Which of these 8 crystals of three elements has a minimum direct gap of 1.838 eV, give or take 0.200 eV? We go through them one by one, computing the minimum direct gap with LDA+U in Elk. The crystal structures were relaxed beforehand with PBEsol, and these calculations start from those structures. We already know the mean atomic mass of all the candidates:

| candidate | mean atomic mass (u) |
|---|---|
| KZnF3 (cubic perovskite) | 32 |
| PbTiO3 (cubic perovskite) | 61 |
| SnPbO3 (cubic perovskite) | 75 |
| CuInS2 (P-4m2) | 61 |
| CdZnS2 (P-4m2) | 60 |
| KCdF3 (cubic perovskite) | 42 |
| KMgF3 (cubic perovskite) | 24 |
| PbZrO3 (cubic perovskite) | 69 |

Among earlier results for crystals of three elements, those with a higher mean atomic mass mostly have a smaller minimum direct gap, so that is what guides the choice here.

The first candidate is KCdF3, with a minimum direct gap of 4.607 eV. The result is too high, so a crystal with a higher mean atomic mass comes next: PbTiO3, with a mean atomic mass of 61 u. It gives 1.857 eV. That settles it: this crystal is the one we were looking for.